The target was a mean nearest-neighbour distance of 2.426 Å, within 0.001 Å, for NbNiSi (half-Heusler), to be reached by choosing the pressure. The calculations were done with revTPSS in VASP. Runs were possible only at 0, 1.5, 3, 4.5 and 6 GPa.

The first calculation was done at 3 GPa and gave 2.420 Å.

At this point the result was too low. It is known that pressure usually brings the atoms closer together, so the search moved to 1.5 GPa. This gave 2.426 Å.

Since this lay within the tolerance, the search was complete.